Tuning the density of states near the Fermi level of Ti (hcp) through the thickness of a film with (0001) faces

To find where the density of states near the Fermi level of Ti (hcp) equals 2.1 states/eV per atom within 0.1 states/eV per atom, we vary the thickness of a film with (0001) faces and calculate each setting with PW91 in FLEUR MaX-R8.1. The calculations start from structures relaxed with PBE. We compute this quantity only at 4.6, 9.3, 13.9 and 18.6 Å.

At 13.9 Å, the calculation yields 1.5 states/eV per atom. This is too low, and a single run does not show which way to go, so we add a second run at 18.6 Å, which gives 1.4 states/eV per atom.

Since the step points in the wrong direction, we reverse and calculate at 4.6 Å, which gives 2.1 states/eV per atom. We reach the target at 4.6 Å, where the calculation gives 2.1 states/eV per atom.

The complete set of runs, in the order we ran them, is as follows.

| thickness (Å) | DOS within 0.2 eV of the Fermi level (states/eV per atom) |
|---|---|
| 13.9 | 1.5 |
| 18.6 | 1.4 |
| 4.6 | 2.1 |